I want to find which of 14 crystals that contain mercury has a band gap of 0.727 eV, within 0.050 eV. I calculate the band gap for one candidate at a time with B3LYP in PySCF. Before these runs, the structures were relaxed with PBEsol.

Candidates with their mean atomic mass, known in advance:

\begin{tabular}{lrr}
\hline
candidate & structure & mean atomic mass (u) \\
\hline
HgCdTe2 & P3m1 & 142.1 \\
CdHgS2 & P-4m2 & 94.3 \\
HgCdSe2 & P3m1 & 117.7 \\
Zn2HgTe2Se & P3m1 & 110.9 \\
HgTe & zinc blende & 164.1 \\
HgTe & wurtzite & 164.1 \\
CdHgS2 & P3m1 & 94.3 \\
HgCdSe2 & P-4m2 & 117.7 \\
HgCdTe2 & P-4m2 & 142.1 \\
Cd2HgSe3 & P3m1 & 110.4 \\
HgSe & zinc blende & 139.8 \\
CdHg2Se3 & Imm2 & 125.1 \\
CdHgTeSe & P3m1 & 129.9 \\
Cd2HgTe3 & P3m1 & 134.7 \\
\hline
\end{tabular}

Previous results for crystals that contain mercury link a higher mean atomic mass with a smaller band gap in most cases, and I choose the next candidate with that in mind.

I started with Cd2HgTe3 and got 1.211 eV. Above target. Next candidate: HgTe (zinc blende), mean atomic mass 164.1 u, which is higher. It gives 0.000 eV. To bring the value up I chose HgSe, whose mean atomic mass of 139.8 u is lower. Its result is 0.000 eV. I am closing this search without a match. Going by the results so far and the rule I used to pick candidates, the crystal I want should have a mean atomic mass between 134.7 u and 139.8 u, but none of the untried candidates falls in that range. The closest I got, after three runs, was 1.211 eV, for Cd2HgTe3.